At which pressure does the lattice parameter a of MnCdTe2 (R3m) reach 4.4993 Å, within 0.0030 Å? We answer this with PBEsol calculations in VASP. Runs are possible only at 0, 0.5, 1 and 2 GPa, so the answer is limited to these settings.

The first run, at 1 GPa, gives 4.4915 Å. So far the result is too low. It is known that pressure usually shortens the lattice parameters. This points to 0.5 GPa as the next setting, which yields 4.5066 Å. No setting meets the tolerance. The target of 4.4993 Å lies between the results for 0.5 GPa and 1 GPa, which are neighbouring settings, but neither is close enough. The nearer one is 0.5 GPa, with 4.5066 Å. A straight line between the two results reaches the target at about 0.74 GPa.